Hunting for a particular bulk modulus among crystals of three elements

The task is to find, among 12 crystals of three elements, one with a bulk modulus of 84.1 GPa, give or take 6.0 GPa. Candidates are calculated one by one with vdW-DF3-opt2 in Quantum ESPRESSO. Here are the candidates alongside their mean nearest-neighbour distance, as found in earlier calculations.

| candidate | mean nearest-neighbour distance (Å) |
|---|---|
| PdPtSi (half-Heusler) | 2.4690 |
| HgCdSe2 (P-4m2) | 2.6687 |
| InNiSb (half-Heusler) | 2.7033 |
| GaAgTe2 (P-4m2) | 2.7030 |
| Zn2BeS3 (Imm2) | 2.1801 |
| Zr2CN (P4/mmm) | 2.3152 |
| GaAgSe2 (P-4m2) | 2.5007 |
| ScAlO3 (R3c) | 1.9191 |
| GaInSe3 (P6_3/mmc) | 2.5970 |
| InNi2Cu (P4/mmm) | 2.6091 |
| Y3MgO (Pm-3m) | 2.5984 |
| GaInS3 (P6_3/mmc) | 2.4635 |

Looking at earlier results for crystals of three elements, a larger mean nearest-neighbour distance generally comes with a lower bulk modulus. This trend, limited to crystals of three elements, shapes the search.

1. For InNi2Cu, the first crystal calculated, the bulk modulus is 156.3 GPa.
2. Since the value is above the target, a crystal with a larger mean nearest-neighbour distance comes next. InNiSb, whose mean nearest-neighbour distance is 2.7033 Å, yields 86.8 GPa.

That settles it: this is the crystal that meets the target of 84.1 GPa.